# Searching crystals of space group P3m1 for a target maximum zone-centre phonon frequency without LO shift

The question is which of 14 crystals of space group P3m1 has a maximum zone-centre phonon frequency without LO shift of 314 cm⁻¹. A tolerance of 20 cm⁻¹ is allowed. Each candidate is calculated one at a time with PBEsol in VASP 6.6.1. The bulk moduli below are taken from earlier calculations, one per candidate.

| candidate | bulk modulus (GPa) |
|---|---|
| Si3Ge | 88 |
| AlIn2Sb3 | 46 |
| HfNbW2N4 | 345 |
| TiMoN | 246 |
| Ge2SnS3 | 51 |
| MgZnAsI | 28 |
| MgCd2Se3 | 51 |
| HfWB | 202 |
| Zn2Be2SeS3 | 82 |
| Hg2TeSe | 45 |
| Zn2CdS3 | 71 |
| Si4SnC5 | 198 |
| Zn4SeS3 | 76 |
| Ca2BiCl | 28 |

The choice rests on earlier results for crystals of space group P3m1. There, a higher bulk modulus mostly comes with a higher maximum zone-centre phonon frequency without LO shift. Zn2Be2SeS3 is calculated first. Its maximum zone-centre phonon frequency without LO shift is 609 cm⁻¹. Too high. The next candidate needs a lower bulk modulus. We take MgZnAsI, at 28 GPa. The result is 330 cm⁻¹. This crystal meets the target of 314 cm⁻¹. The search stops here.